To find the biaxial strain in the (001) plane for which the minimum direct gap of InP3O9 (Cc) is 4.264 eV (within 0.010 eV), I ran a series of PBE+D3(BJ) calculations in CP2K 2026.2. The crystal structures had been relaxed with PBE before these calculations. Only -0.8, 0, +0.8 and +1.6 % can be used as settings.

At 0 %, the first calculation yields 4.288 eV. The first result exceeds the target. To find out which way to go, I made a second run at +0.8 % and obtained 4.224 eV. No available setting meets the tolerance. The target of 4.264 eV lies between the results for 0 % and +0.8 %, which are neighbouring settings, but neither is close enough. The closer of the two is 0 %, with 4.288 eV. A straight line between the two results reaches the target at about +0.30 %.